Calculations with PBEsol, run in GPAW 26.7.0, are used to find the biaxial strain in the (0001) plane that gives TaGe2Sb (R3m) a Fermi velocity of 3.59 ×10⁵ m/s within 0.01 ×10⁵ m/s. Runs can be carried out at the following settings only: 0, +1, +2 and +3 %.

Starting at 0 %, the result is 3.84 ×10⁵ m/s.

The first value, obtained at the extreme setting, exceeds the target. Only one side is left open, and the next run, with +2 %, gives 3.71 ×10⁵ m/s.

The last two runs, joined by a straight line, point to about +3.8 %. At +3 %, the nearest setting available, the result is 3.59 ×10⁵ m/s.

This agrees with the target of 3.59 ×10⁵ m/s within the tolerance. The search stops.

A summary of the runs, in the sequence in which they were made, is given below.

```
strain (%),mean Fermi velocity (×10⁵ m/s)
0,3.84
2,3.71
3,3.59
```